**A target maximum zone-centre phonon frequency without LO shift among crystals of three elements**

The search covers 13 crystals of three elements. The goal is a maximum zone-centre phonon frequency without LO shift within 10 cm⁻¹ of 338 cm⁻¹, computed with PBE in SIESTA for one candidate after another.

From earlier calculations, the candidates have the following volumes per atom:

\begin{tabular}{lr}
\hline
candidate & volume per atom (Å³) \\
\hline
ZnAgPt2 (P4/mmm) & 15.64 \\
Li3AuF4 (I4/mmm) & 11.96 \\
CaMg2N2 (P-3m1) & 13.61 \\
AlNiCu (half-Heusler) & 14.48 \\
ZnCuO2 (P3m1) & 12.05 \\
GaIn2P3 (Cc) & 24.89 \\
ZnAlPt (half-Heusler) & 17.60 \\
BaAgBi (P-6m2) & 34.72 \\
TaAlCo2 (P4/mmm) & 12.97 \\
NaLuO2 (R-3m) & 13.55 \\
GaBO3 (R-3c) & 8.98 \\
YZnNi4 (Cmmm) & 14.13 \\
K2LiSb (Cmcm) & 36.20 \\
\hline
\end{tabular}

Among crystals of three elements, a larger volume per atom has mostly gone with a lower maximum zone-centre phonon frequency without LO shift in earlier results, and the search uses this.

BaAgBi is calculated first and gives 131 cm⁻¹. The last result is below the target, so GaIn2P3 follows, whose volume per atom of 24.89 Å³ is smaller. It yields 343 cm⁻¹. This crystal is the match, and the search concludes.